The aim here is to find the biaxial strain in the (010) plane for which ZrTi3Si3Ge (Pm) has a strain normal to the plane of 1.1 %, to within 0.1 %. Calculations were carried out with CP2K 2026.2 at the PBE level. Runs are available at -1.5, -0.75, +0.75 and +1.5 % and at no other settings.

Starting at -0.75 %, we obtain 0.6 %. The current value is too low. As a crystal that is stretched in a plane usually gets thinner across it, the appropriate next setting is -1.5 %, and this yields 1.1 %. This lies within the tolerance, and the search ends here.